Adjusting share of La replaced by Y to reach a target Debye temperature for LaS (rock salt)

Using PBEsol in VASP, I search for the share of La replaced by Y that gives LaS (rock salt) a Debye temperature of 378.3 K, with a tolerance of 3.0 K. Only the following settings can be used for a run: 0, 25, 50, 75 and 100 %.

The run at 50 % comes first and gives 337.7 K. That is too low, and one run does not tell me which way to go, so I make a second run at 100 %. It gives 377.2 K. At 100 %, the result is 377.2 K, which meets the target. The search took two runs.